Here the task is to tune the biaxial strain in the (001) plane until the density of Ge2SnO6 (C2/c) is 5.02 g/cm³, within 0.01 g/cm³. The runs are done with PET-MAD-S 1.6 in UPET 0.3.1. The settings you can choose from are -0.5, 0, +0.5 and +1 %, and nothing in between can be run.

The calculation at +0.5 % comes out at 4.98 g/cm³. At this point the result is too low, and stretching a crystal usually lowers its density. The search therefore continues with 0 %, which yields 5.02 g/cm³. That meets the target of 5.02 g/cm³ within the tolerance, and the search ends.